This section seeks the biaxial strain in the (100) plane that brings the volume per atom of Y3Sc2AlN6 (Cm) to 12.547 Å³, within 0.020 Å³. The calculations are done with PBEsol in VASP 6.6.1. Only the settings -0.8, 0, +0.8 and +1.6 % were available for the runs.

With 0 % as the first setting, the result is 12.414 Å³. It is known that stretching a crystal usually gives it more volume. With the present value too low, the next run therefore uses +0.8 %, which yields 12.535 Å³. Since this result is close enough to the target of 12.547 Å³, the search ends.